Finding the strain along [1-100] under uniaxial stress that gives CrN (P6_3/mmc) a chosen mean nearest-neighbour distance

At what strain along [1-100] under uniaxial stress does the mean nearest-neighbour distance of CrN (P6_3/mmc) come to 1.984 Å, within 0.001 Å? Calculations with r2SCAN in VASP 6.6.1 answer this. The available settings are limited to -3, -2, -1 and 0 %.

Starting at -1 %, the result is 2.000 Å.

Our current value is too high, and stretching a crystal usually moves its atoms apart. The search therefore moves to -2 %, which gives 1.992 Å.

A straight line through the last two runs reaches the target at about -3.0 %. The nearest setting available is -3 %, which gives 1.984 Å.

That is within the tolerance, so the search ends here.